Minimum direct gap of AlCuO2 (P6_3/mmc) as a function of biaxial strain in the (0001) plane

A target minimum direct gap of 2.869 eV, with a tolerance of 0.006 eV, is set for AlCuO2 (P6_3/mmc). The required biaxial strain in the (0001) plane is located by calculations with r2SCAN in the unnamed code. Runs are possible only at the following settings: -1.2, 0, +1.2 and +2.4 %.

The first run, at 0 %, gives 2.828 eV.

A second run at −1.2 % is needed, because the first value is too low and one run gives no direction. It yields 2.790 eV.

A straight line through the last two runs reaches the target at about +1.3 %. The nearest available setting, +1.2 %, gives 2.867 eV.

With this, 2.869 eV is reached within the tolerance, and no further setting is tried.